Which of 11 crystals of three elements has a band gap of 2.0 eV, to within 0.2 eV? To answer this, candidates are calculated one after another with GLLB-SC, using GPAW 26.7.0. All calculations start from structures that had previously been relaxed with PBE.

Each candidate's mean atomic mass, known beforehand, is given in the following table.

```
candidate  structure  mean atomic mass (u)
In2Si2O7        C2/m                    36
Pb2TeSe         P3m1                   155
Mg8SeS7         P3m1                    31
Zr3HfO8         Pmm2                    48
AlTlO2         Fd-3m                    66
GeSn3O8         Immm                    46
CsAsF6           R-3                    40
SiPbO3           R32                    57
ScAl2N3           Cm                    23
NaInS2          R-3m                    50
ZrSi2N4           Cc                    29
```

Within crystals of three elements, earlier results suggest that the band gap is mostly smaller where the mean atomic mass is higher. The candidates are chosen with this in mind.

1. The search started from SiPbO3, for which the calculated band gap is 2.3 eV.
2. Since the value exceeds the target, the next candidate was chosen with a higher mean atomic mass. This is AlTlO2, at 66 u, and the result was 4.7 eV.
3. The outcome for AlTlO2 departs from the rule of thumb, as it moved away from the target. This shows that mean atomic mass alone does not decide the matter. The search goes on. As the value is too high, the search moved to a higher mean atomic mass, taking Pb2TeSe (155 u). The outcome was 2.0 eV.

As this agrees with the target of 2.0 eV, the crystal in question is the one sought, found after three runs.